## Matching a set shear modulus among crystals of space group R3m that contain oxygen

Goal: find which of 12 crystals of space group R3m that contain oxygen has a shear modulus of 42.01 GPa, within 2.00 GPa. The shear modulus is calculated for one candidate at a time with SevenNet-0 in SevenNet 0.13.0.

From earlier calculations, formation energy for each candidate is as follows.

```
candidate    formation energy (eV/atom)
HfSnCO                          −1.1590
Al2Cd3O6                        −1.7416
Zn3Cu2O5                        −1.0364
In2Cd3O6                        −1.2676
Ga2Cd3O6                        −1.3064
AlAgSeO                         −1.0980
YZnGaO4                         −2.3662
Zr2SnPbO6                       −2.4652
YAgTeO                          −1.4535
ScAlO3                          −3.2872
MgAlGa3CdO8                     −2.1075
Mg2Zn3Cd2O7                     −1.6437
```

For crystals of space group R3m that contain oxygen, earlier calculations found a lower shear modulus mostly where the formation energy is higher. The next candidate is picked on that basis.

First candidate: YAgTeO, with a shear modulus of 7.14 GPa. Since the value is too low, Zr2SnPbO6 is tried next for its lower formation energy of −2.4652 eV/atom. It gives 40.71 GPa. Close enough to 42.01 GPa, so this crystal is the one looked for.